### Finding a crystal with a chosen formation energy among crystals that contain niobium

The aim is to find which of 9 crystals that contain niobium has a formation energy of -1.25 eV/atom, within 0.05 eV/atom. The formation energy is calculated for one candidate at a time with PET-OMAD-S in UPET. For each candidate, the mean nearest-neighbour distance was already available from earlier calculations:

\begin{tabular}{lr}
\hline
candidate & mean nearest-neighbour distance (Å) \\
\hline
TaNbW2 (F-43m) & 2.78 \\
Nb5C2N3 (Immm) & 2.18 \\
HfNb7N8 (Pmmm) & 2.18 \\
HfNb7N8 (Cmmm) & 2.17 \\
NbVSiC (R3m) & 2.20 \\
Hf5Ti5Nb2 (Pc) & 2.75 \\
TaNb2MoAs4 (Pmm2) & 2.59 \\
ZrNbN2 (I4\_1/amd) & 2.22 \\
Nb6GaSb (Pm-3) & 2.65 \\
\hline
\end{tabular}

Earlier results for crystals that contain niobium show that those with a larger mean nearest-neighbour distance mostly have a higher formation energy. This was used to guide the choice of the next candidate.

Nb6GaSb is calculated first, with a result of -0.26 eV/atom. Since the value is too high, the next candidate is NbVSiC, with a smaller mean nearest-neighbour distance of 2.20 Å. Its result is -0.51 eV/atom. Because this is too high, we move to a smaller mean nearest-neighbour distance and calculate HfNb7N8 (Cmmm), whose mean nearest-neighbour distance is 2.17 Å. This gives -1.28 eV/atom. This crystal meets the target within the tolerance, which ended the search after three runs.